## Which pressure gives CoNi3Si8 (Pmmm) the wanted lattice parameter c

For CoNi3Si8 (Pmmm), the pressure that gives a lattice parameter c of 7.4559 Å, within 0.0090 Å, is sought here with LDA in CP2K. The accessible settings are limited to 0, 5, 10 and 15 GPa, and no intermediate values can be run.

The search starts at 10 GPa, which gives 7.3951 Å. So far the result is too low, and pressure usually shortens the lattice parameters. This points to 0 GPa as the next setting, which yields 7.5171 Å. Drawing a straight line through the last two results points to about 5.0 GPa. At 5 GPa, the nearest setting available, the result is 7.4546 Å. The search is complete, since this value is within the tolerance.